## Searching crystals that contain selenium for a given maximum zone-centre phonon frequency without LO shift

Which of 10 crystals that contain selenium has a maximum zone-centre phonon frequency without LO shift of 170.2 cm⁻¹, within 7.0 cm⁻¹? I worked through them one at a time with PBE+D3(BJ) calculations in VASP. I collected the volume per atom of the candidates from earlier calculations in this table:

\begin{tabular}{lr}
\hline
candidate & volume per atom (Å³) \\
\hline
WMoSe4 (P-6m2) & 19.804 \\
PtTeSe (P3m1) & 21.776 \\
ZrHfSe4 (C2/m) & 24.282 \\
MoSeS (R3m) & 18.305 \\
NbTeSe (P6\_3mc) & 23.486 \\
PtSnSe2S2 (Pm) & 21.256 \\
ZrHfSe2S2 (Pm) & 23.131 \\
In2SeS (P3m1) & 27.700 \\
Hg2TeSe (R3m) & 32.330 \\
Sc2TeSe2 (R3m) & 24.664 \\
\hline
\end{tabular}

In earlier results for crystals that contain selenium, the ones with a larger volume per atom mostly had a lower maximum zone-centre phonon frequency without LO shift, which is what I used here.

For NbTeSe, my first candidate, the maximum zone-centre phonon frequency without LO shift is 282.4 cm⁻¹.

With the value too high, the next candidate is In2SeS, with a larger volume per atom (27.700 Å³). It yields 273.0 cm⁻¹.

Since the value is too high, the next choice is Hg2TeSe, whose volume per atom is larger at 32.330 Å³. The result is 158.8 cm⁻¹.

Short answer: I didn't find one. Based on the results so far and the rule behind the search, the crystal should have a volume per atom between 27.700 Å³ and 32.330 Å³, and I have no untried candidate in that range. For reference, the closest was Hg2TeSe with 158.8 cm⁻¹.